We want to find the biaxial strain in the (001) plane that brings the band gap of ScAlO3 (C2/m) to 3.922 eV, within 0.004 eV. The band gap is calculated with PBEsol, using SIESTA 5.4.2. The structures used here come from an earlier relaxation with PBE. Runs are possible at -2.25, -1.5, -0.75 and 0 % and at no other setting.

The search begins at −2.25 %. The result is 3.856 eV. The starting setting sat at the edge of what is available, and the value it produced is too low. That leaves only settings on one side. Running −1.5 % next gives 3.890 eV. Drawing a straight line through the last two results gives about −0.79 % for the target. The closest setting that can be run is −0.75 %. It gives 3.920 eV. This is within the tolerance, so the search ends here after three runs.